Matching a wanted density within crystals that contain palladium

The task is to find, among 9 crystals that contain palladium, a crystal whose density is 7.223 g/cm³ within 0.100 g/cm³. Calculations with PBEsol in VASP 6.6.1 treat one candidate after another.

The candidates and their known mean atomic masses are as follows.

| candidate | structure | mean atomic mass (u) |
|---|---|---|
| CaPd2Ge2 | I4/mmm | 79.6 |
| BePd | CsCl type | 57.7 |
| AgPdF3 | cubic perovskite | 54.3 |
| Hf2Pd2Se2Br2O3 | P6mm | 85.1 |
| CoPd | R-3m | 82.7 |
| LuPd | CsCl type | 140.7 |
| InPd | CsCl type | 110.6 |
| InPd | rock salt | 110.6 |
| AuPdSn2 | P-3m1 | 135.2 |

For crystals that contain palladium, previous calculations show a trend: the mean atomic mass and the density mostly rise together. A higher mean atomic mass therefore suggests a higher density.

First comes AgPdF3, whose density is 6.274 g/cm³.

The result is below the target. We turn to CaPd2Ge2, whose mean atomic mass is higher at 79.6 u, and obtain 7.179 g/cm³.

With a value this close to the target of 7.223 g/cm³, this crystal is the answer, found after two runs.